# Screening crystals that contain barium for a chosen mean nearest-neighbour distance

Task: among 8 crystals that contain barium, find one whose mean nearest-neighbour distance is 2.7157 Å, within 0.0400 Å. Candidates are computed one after another. We use PET-OMAD-S in UPET 0.3.1.

The mean atomic mass is known for all candidates. The table gives it.

```
candidate      structure  mean atomic mass (u)
Ba2SrCaTi4O12     I4/mmm                    39
BaLiBi          P6_3/mmc                   118
BaPbF4            P4/mmm                    70
Ba3In2Cl2O5       I4/mmm                    66
Ba6AgBiN2          P-6m2                   117
Ba2ZnMoO6          Fm-3m                    53
BaPd                Cmcm                   122
BaHfPt2             Amm2                   176
```

Among crystals that contain barium, a higher mean atomic mass mostly goes with a larger mean nearest-neighbour distance. Earlier results show this. We use it to pick the next candidate.

The search begins with Ba2SrCaTi4O12. It gives 2.1171 Å. The value falls short of the target. We pick a higher mean atomic mass. Ba6AgBiN2 has 117 u and yields 2.8906 Å. The result lies above the target. So we move to a lower mean atomic mass. Ba3In2Cl2O5, with 66 u, gives 2.4350 Å. The value is too low. We choose BaPbF4, whose mean atomic mass is higher, at 70 u. It returns 2.5871 Å. The search is complete, with no crystal found. The bounds on the mean atomic mass are 70 u and 117 u. They come from the results so far together with the guiding rule. Every untried candidate lies outside them. The closest result belongs to BaPbF4, at 2.5871 Å.